Using HSE06+D3(BJ) in VASP 6.6.1, we calculate the band gap of SiO2 (P3_121) at several values of the thickness of a film with (0001) faces until it reaches 5.587 eV, within 0.020 eV. Before these calculations, the structures were relaxed with PBEsol, which is not the method used for the values themselves. Here the available settings are 5.5, 9.1, 12.7 and 16.4 Å, and results exist for no others.

The search opens with a run at 5.5 Å, which gives 5.264 eV.

We started at one end of the available settings, and the value there is too low. Only the settings on the opposite side can help, so the next run uses 12.7 Å and yields 5.546 eV.

The value moved the right way but not far enough. A run further on, at 16.4 Å, gives 5.586 eV.

Since this lies within the tolerance of the target value, we stop here, having made three runs in total.